To find the biaxial strain in the (001) plane at which the mean nearest-neighbour distance of V2O5 (Pmmn) comes to 1.692 Å (within 0.001 Å), I ran r2SCAN calculations in VASP 6.6.1. Keep in mind that calculations could only be done for -3.6, -2.4, -1.2 and 0 %.

The first run, at 0 %, gives 1.697 Å. Given that stretching a crystal usually moves its atoms apart and that the result is too high, -1.2 % is next. That run returned 1.691 Å. With that, the target is met within tolerance and no further runs are needed.